# Searching crystals of space group R3m that contain phosphorus for a given elastic constant C12

An elastic constant C12 of 44.82 GPa, to within 0.50 GPa, is wanted from among 12 crystals of space group R3m that contain phosphorus. The elastic constant C12 is worked out in VASP with PBE, one crystal at a time.

Values of volume per atom for the candidates come from earlier calculations and are given below.

| candidate | volume per atom (Å³) |
|---|---|
| In5Sb2As2P | 31.66 |
| Al5As4P | 22.98 |
| AlIn4As3P2 | 27.06 |
| AlBSbP | 19.84 |
| Mg2PCl | 26.01 |
| BaYbPBr | 32.14 |
| AlInP2 | 23.51 |
| Ti2InNi2P | 15.72 |
| Al4As3P | 22.84 |
| AlGaSbP | 25.47 |
| Al4InP5 | 21.89 |
| Al2Ga3As4P | 23.08 |

In earlier results for crystals of space group R3m that contain phosphorus, the elastic constant C12 was mostly lower where the volume per atom was larger. This rule, limited to crystals of space group R3m that contain phosphorus, informs the selection. Starting with BaYbPBr, the result is 19.68 GPa. Since the value is too low, Mg2PCl is chosen for its smaller volume per atom of 26.01 Å³. Its result is 39.83 GPa. A straight line through the two latest results meets the target at a volume per atom of about 24.49 Å³. AlInP2 (23.51 Å³) is the nearest still untried, and it gives 44.58 GPa. This is the crystal in question, and the search ends.